## The density of states near the Fermi level of films that contain vanadium and the search for a target value

Which of 15 films that contain vanadium has a density of states near the Fermi level of 1.198 states/eV per atom, within 0.040 states/eV per atom? We calculated the density of states near the Fermi level with PBE in the unnamed plane-wave code, one candidate at a time.

We list below the mean nearest-neighbour distance of each candidate. The values come from earlier calculations.

```
candidate,crystal structure,film,mean nearest-neighbour distance (Å)
VTeO(100),Cmmm,6.4 Å,2.0668
HfVWC3(11-20),P3m1,9.4 Å,2.0419
ZrVW2Si4(010),–,"10 Å, V at the surface",2.4844
VNiPt(010),Imm2,9.1 Å,2.5261
HfVSi4(010),Amm2,5.4 Å,2.4971
HfTa3V2C6(11-20),–,"9 Å, Hf at the surface",2.1261
VSn2(010),Fddd,4.7 Å,2.5883
VPt3(111),Cu3Au type,13.6 Å,2.6858
VMo3Si2Ge2(100),–,"10 Å, V at the surface",2.5042
Zr2TiVSi4(100),–,"8 Å, V at the surface",2.4954
Hf3V3Se4O8(110),–,"7 Å, Se at the surface",2.0453
V2Ni5Mo3Si5(110),–,"10 Å, V at the surface",2.3693
Sc2VN3(10-10),P-3m1,5.3 Å,1.9965
Ta3V2N5(11-20),–,"7 Å, V at the surface",2.1028
TiVSi4(010),Amm2,3.5 Å,2.4512
```

For films that contain vanadium, earlier results show that the density of states near the Fermi level is mostly higher where the mean nearest-neighbour distance is larger. The search made use of this.

1. The first calculation, for HfVWC3(11-20), gives 0.323 states/eV per atom.
2. To raise the result, we chose VPt3(111), whose mean nearest-neighbour distance is larger (2.6858 Å). This gives 1.189 states/eV per atom.

The result is within the tolerance, so the search ends with this crystal after two runs.